We seek the biaxial strain in the (0001) plane at which Co3Ni3Ru (R3m) has a density of 9.35 g/cm³ (tolerance 0.02 g/cm³). The density is calculated with PET-OMat-S, using UPET. Only 0, +0.75, +1.5 and +2.25 % may be used as settings for the runs.

Starting at 0 %, the calculation gives 9.45 g/cm³. At present the value is too high. It is known that stretching a crystal usually lowers its density, so the search moves to +0.75 %. This gives 9.34 g/cm³. This falls within the tolerance, which ends the search. Exactly 9.35 g/cm³ corresponds, by interpolation, to about +0.682 %.